Locating the share of Sb replaced by P at which In4Sb3As (P-43m) attains a target lattice parameter a

Objective: the share of Sb replaced by P at which In4Sb3As (P-43m) has a lattice parameter a of 5.9940 Å, to within 0.0300 Å. Method: PBE as implemented in VASP 6.6.1. Calculations are available only at the following settings: 0, 33.3, 66.7 and 100 %.

An initial run at 66.7 % gives 6.1879 Å. This is above the target. A second run at 100 % establishes the direction and gives 6.0144 Å. This lies within the tolerance, and the search ends.